Question: at which biaxial strain in the (001) plane does the density of BaZrAl2O6 (P2_1/c) reach 4.85 g/cm³, within 0.01 g/cm³? Answered with rigid-ion Morse calculations in LAMMPS. Runs are limited to -2.4, -1.2, 0, +1.2 and +2.4 %.

Run 1 at −1.2 % yields 4.79 g/cm³. The last result is too low, and stretching a crystal usually lowers its density. The next run therefore uses −2.4 % and gives 4.85 g/cm³. That lies close enough to the target of 4.85 g/cm³, and the search stops here after two runs.